The task here is to find, among 8 crystals of space group P6/mmm that contain molybdenum, a crystal whose formation energy is -0.1347 eV/atom within 0.0100 eV/atom. Each candidate is calculated in turn with MACE-MPA-0 in MACE 0.3.16.

We begin from the mean nearest-neighbour distance of the candidates, taken from earlier calculations and given in the table that follows.

| candidate | mean nearest-neighbour distance (Å) |
|---|---|
| Ru6MoSi6 | 2.4096 |
| Cu2Mo | 2.4678 |
| Ir6MoSi6 | 2.4627 |
| CrMoB4 | 1.9419 |
| MoB2 | 1.9814 |
| Al2Mo | 2.5902 |
| TaMo2B6 | 1.9864 |
| Ni6MoSi6 | 2.3760 |

Earlier results for crystals of space group P6/mmm that contain molybdenum show that those with a larger mean nearest-neighbour distance mostly have a higher formation energy. We use this to guide the choice among the candidates.

For Ir6MoSi6, the first candidate, the calculation yields -0.2377 eV/atom.

The result lies below the target, and we therefore turn to a crystal with a larger mean nearest-neighbour distance: Al2Mo, whose mean nearest-neighbour distance is 2.5902 Å. It gives -0.1373 eV/atom.

This crystal therefore meets the target of -0.1347 eV/atom within the tolerance, and the search ends after two runs.